For Cs2Sn2Br3Cl3 (P4mm), the biaxial strain in the (110) plane is varied until the band gap comes to 0.69 eV, within 0.02 eV. The calculations use PBEsol in GPAW 26.7.0. Only the settings -0.8, 0, +0.8 and +1.6 % are available for runs.

Run 1, at +0.8 %: 0.79 eV. This is above the target. One run does not show which way to go, so a second run is made at -0.8 %. It gives 0.56 eV. A straight line through the last two runs reaches the target at about +0.10 %. The nearest available setting is 0 %, which gives 0.70 eV. This is within the tolerance, and the search ends after three runs.